## Biaxial strain in the (001) plane and the lattice thermal conductivity at 300 K of C (diamond)

For C (diamond), the biaxial strain in the (001) plane is sought that gives a lattice thermal conductivity at 300 K of 2060.0 W/(m K) to within 30.0 W/(m K). Each setting is evaluated with PBEsol in VASP 6.6.1. Calculations are available only at -1.6, -0.8, 0, +0.8 and +1.6 %, so the question can be answered only for these settings.

A first calculation is made at 0 % and gives 2358.8 W/(m K).

This is above the target, and a single run does not show in which direction to move, so a second run is made at +1.6 %. It gives 2058.5 W/(m K). This lies within the tolerance, and the search ends.